# A target mean nearest-neighbour distance among crystals that contain rhenium

Which of 14 crystals that contain rhenium has a mean nearest-neighbour distance of 2.47 Å, within 0.03 Å? To answer this, candidates are calculated one after another with PBEsol in VASP 6.6.1.

The mean atomic mass is already known for each candidate and is listed in the table below.

\begin{tabular}{lrr}
\hline
candidate & structure & mean atomic mass (u) \\
\hline
ReW2Mo & Ama2 & 162.5 \\
AgAuRe2O8 & I-4 & 67.1 \\
NbRe2WP4 & Pmm2 & 96.6 \\
Re3MoTe4S4 & R3m & 107.8 \\
Fe3Pt2Re3 & Amm2 & 139.5 \\
CdRe6GeC2 & P4/mmm & 132.6 \\
BaSrCaReS6 & I-4 & 64.4 \\
ReMoO6 & P4/mbm & 47.3 \\
PtReSb & half-Heusler & 167.7 \\
Sr3ReH7 & P6\_3/mmc & 41.5 \\
ReW3 & P4/mmm & 184.4 \\
Sr2CaReS6 & I4/m & 59.4 \\
NiReGe & half-Heusler & 105.8 \\
AlRe2 & I4/mmm & 133.1 \\
\hline
\end{tabular}

The choice was guided by earlier results for crystals that contain rhenium, among which those with a higher mean atomic mass mostly also have a larger mean nearest-neighbour distance.

For the first candidate, AgAuRe2O8, the result is 1.87 Å.

The value lies below the target. The next candidate, ReW2Mo, has a higher mean atomic mass of 162.5 u and gives 2.56 Å.

A straight line through the last two results puts the target at a mean atomic mass of about 150.1 u. Of the remaining candidates, Fe3Pt2Re3 comes nearest (139.5 u), and it gives 2.53 Å.

A linear estimate from the last two results points to a mean atomic mass of about 93.5 u. The closest remaining candidate is NbRe2WP4, with 96.6 u, which gives 2.44 Å.

This crystal meets the target within the tolerance, which ended the search after four runs.